**Screening of films that contain selenium by electron affinity**

An electron affinity of 4.26 eV, within 0.06 eV, was sought among 12 films that contain selenium by calculating one candidate at a time with r2SCAN+D3(BJ) in VASP. The crystal structures had previously been relaxed with PBEsol. The following table gives the band gap of the candidates, taken from earlier calculations.

| candidate | crystal structure | film | band gap (eV) |
|---|---|---|---|
| BaSeS3(001) | P2_1/m | 13.6 Å | 1.38 |
| ZnHg4Se5(11-20) | R3m | 4.3 Å | 1.59 |
| Sb4Te3Se3(010) | C2/m | 8.3 Å | 0.83 |
| Cd2HgSeS2(11-20) | P3m1 | 8.4 Å | 1.58 |
| MgSe(10-10) | wurtzite | 18.3 Å | 3.20 |
| Zn5TeSe2S2(100) | Imm2 | 8.0 Å | 2.00 |
| Mg2Si2SeO5(100) | – | 12 Å, Se at the surface | 1.24 |
| HgSe(110) | zinc blende | 10.9 Å | 0.54 |
| Na2Li2TeSe(11-20) | R3m | 4.7 Å | 2.89 |
| Hg2TeSe(010) | Pmc2_1 | 7.7 Å | 0.64 |
| GaCuSe2(110) | I-42d | 4.0 Å | 2.12 |
| CdSe(11-20) | wurtzite | 10.8 Å | 1.87 |

The selection was guided by earlier results for films that contain selenium, in which a larger band gap is mostly accompanied by a smaller electron affinity.

For Mg2Si2SeO5(100), the first candidate, the calculation gave 2.92 eV. A crystal with a smaller band gap was needed after this low value, and HgSe(110), at 0.54 eV, was calculated, giving 4.90 eV. A straight line through the last two results places the target at a band gap of about 0.77 eV. Of the remaining candidates, Sb4Te3Se3(010) comes nearest (0.83 eV), and it gave 4.11 eV. The two most recent results, joined by a straight line, point to a band gap of roughly 0.77 eV. Hg2TeSe(010), with 0.64 eV, is the nearest remaining candidate, and its calculation gave 4.44 eV. The search was concluded without a match. On the basis of the results obtained and the rule by which the search was guided, the sought crystal would be expected to have a band gap between 0.64 eV and 0.83 eV, but none of the remaining untried candidates falls in that range. The closest value found was that of Sb4Te3Se3(010), at 4.11 eV.